Question: which of these 12 crystals that contain indium reaches an effective electron mass of 0.468 mₑ, within 0.010 mₑ? We answer it with r2SCAN in the unnamed plane-wave code, one candidate per run.

Here is the minimum direct gap for each candidate, taken from earlier calculations.

| candidate | structure | minimum direct gap (eV) |
|---|---|---|
| MgAlInO4 | R3m | 3.521 |
| ScInN2 | Pmn2_1 | 1.932 |
| In2Ge2O7 | C2/m | 2.747 |
| ScIn5N6 | P31m | 0.987 |
| ScAl2InO6 | P-3m1 | 3.829 |
| ZnIn2SnO6 | R3 | 1.955 |
| AlInBN3 | P3m1 | 1.430 |
| In3AsP2 | P-4m2 | 0.676 |
| Sc4AlInN6 | C2 | 2.092 |
| GaIn3Cd2O8 | R-3m | 1.614 |
| Zn2GaIn3O8 | R-3m | 2.091 |
| KMg2InS4 | I-42m | 2.943 |

We use a trend from earlier results. In crystals that contain indium, a larger minimum direct gap usually comes with a larger effective electron mass.

Candidate 1 is In2Ge2O7. We get an effective electron mass of 0.267 mₑ. This is too low. So we pick a crystal with a larger minimum direct gap: ScAl2InO6, with 3.829 eV. It gives 0.463 mₑ. This is the crystal we were looking for.